At which biaxial strain in the (001) plane does the volume per atom of LuH2 (fluorite) reach 10.331 Å³, within 0.010 Å³? To answer this I ran calculations with PBEsol in the unnamed code. Only the settings 0, +0.75, +1.5 and +2.25 % can be run, and no values in between.

I began at 0 %, which gave 10.156 Å³.

It is known that stretching a crystal usually gives it more volume. As the value was too low, the next run used +1.5 %, and the result was 10.325 Å³. With this result the target is met within the tolerance, after two runs.